# Data on GaSb (zinc blende): longitudinal speed of sound versus pressure

This section follows a search for the pressure that brings the longitudinal speed of sound of GaSb (zinc blende) to 4.13 km/s, with a tolerance of 0.01 km/s, based on PBEsol runs in Quantum ESPRESSO. Runs are available at 0, 0.5, 1 and 2 GPa and at no other settings, which means the setting in question can only be one of these.

The initial run is made at 0 GPa and gives 4.08 km/s. With the first run placed at an extreme setting and its result too low, the remaining choices all lay on one side of it. The search therefore continued with 1 GPa, and the result there was 4.18 km/s. Drawing a straight line through the two most recent points puts the target at roughly 0.50 GPa, and the run at 0.5 GPa, the nearest available setting, yields 4.13 km/s. Since the value is within the tolerance, the search ends at this run, having used three runs in total.